## Finding the biaxial strain in the (100) plane that gives NiPt (P4/mmm) a chosen density

Here we search for one setting. What biaxial strain in the (100) plane brings the density of NiPt (P4/mmm) to 15.576 g/cm³? We accept any result within 0.030 g/cm³. The runs use VASP with r2SCAN-L. The answer must come from the settings we can actually run. Those are -1.2, 0, +1.2 and +2.4 %, and only those.

The first run is at 0 %. It gives 15.771 g/cm³. Physics tells us that stretching a crystal usually lowers its density. The value is too high, so we step to +2.4 %. The result is 15.321 g/cm³. Draw a straight line through the last two runs. It reaches the target at about +1.0 %. The nearest available setting is +1.2 %. It gives 15.558 g/cm³. This is within the tolerance, and the search ends. In total we made three runs.

For reference, the next table repeats each run from the text above, in the sequence in which the runs were carried out.

```
strain (%)  density (g/cm³)
0                    15.771
2.4                  15.321
1.2                  15.558
```